Which of these 12 films with (100) faces that contain arsenic has a surface energy of 0.669 J/m², within 0.030 J/m²? I calculated the surface energy one candidate at a time with MACE-MPA-0+D3(BJ) in MACE 0.3.16. Here is the mean nearest-neighbour distance for each candidate, taken from earlier calculations.

<table>
<tr><th>candidate</th><th>crystal structure</th><th>film</th><th>mean nearest-neighbour distance (Å)</th></tr>
<tr><td>Ga5As2P3(100)</td><td>I-4m2</td><td>7.9 Å</td><td>2.36</td></tr>
<tr><td>In5SbAs2P2(100)</td><td>I-4m2</td><td>4.3 Å</td><td>2.58</td></tr>
<tr><td>Al2InSbAs2(100)</td><td>Imm2</td><td>10.5 Å</td><td>2.51</td></tr>
<tr><td>GaIn2As3(100)</td><td>I-4m2</td><td>8.4 Å</td><td>2.56</td></tr>
<tr><td>Al2InAsP2(100)</td><td>Imm2</td><td>8.0 Å</td><td>2.38</td></tr>
<tr><td>In5Sb2As3(100)</td><td>I-4m2</td><td>8.9 Å</td><td>2.70</td></tr>
<tr><td>In3SbAsP(100)</td><td>Imm2</td><td>8.7 Å</td><td>2.62</td></tr>
<tr><td>Al4GaAs5(100)</td><td>I-4</td><td>4.5 Å</td><td>2.57</td></tr>
<tr><td>TaAsP(100)</td><td>C2/m</td><td>12.0 Å</td><td>2.53</td></tr>
<tr><td>Ga2InAs2P(100)</td><td>Imm2</td><td>8.1 Å</td><td>2.44</td></tr>
<tr><td>GaIn2AsP2(100)</td><td>Imm2</td><td>8.3 Å</td><td>2.43</td></tr>
<tr><td>In5AsP4(100)</td><td>I-4m2</td><td>8.5 Å</td><td>2.54</td></tr>
</table>

The choice leans on earlier results for films with (100) faces that contain arsenic, where a larger mean nearest-neighbour distance has mostly meant a lower surface energy.

1. In5AsP4(100) goes first and comes out at 0.735 J/m².
2. Too high. Going to a larger mean nearest-neighbour distance, I picked GaIn2As3(100) (2.56 Å), which gives 0.676 J/m².

So this crystal is the one, and no further candidates need checking.